This section describes a search for the share of B replaced by Al that brings the Young's modulus of BAs (zinc blende) to 153.5 GPa, within a tolerance of 9.0 GPa. All runs used PBE in VASP. Only the settings 0, 25, 50, 75 and 100 % are accessible in these calculations.

We started at 0 %, which gives 284.8 GPa. Because the first run was made at an extreme setting and its value came out too high, the search can move in one direction only. With 50 %, the result is 149.4 GPa. That result lies within the tolerance, so the search stops after two runs.